# Biaxial strain in the (10-10) plane as a control parameter for the density of Ga5BAs6 (P3m1)

For Ga5BAs6 (P3m1), the biaxial strain in the (10-10) plane required to bring the density to 5.43 g/cm³, within 0.02 g/cm³, was established by a series of PBEsol calculations with GPAW 26.7.0. Runs can be performed only at the settings -3, -1.5, 0, +1.5 and +3 %, and no intermediate values are accessible.

At -1.5 %, a value of 5.31 g/cm³ was obtained.

The value obtained so far was too low. Since stretching a crystal usually lowers its density, the search moved to -3 %, which gave 5.42 g/cm³. The target of 5.43 g/cm³ is thus met within the tolerance, and the search was concluded after two runs.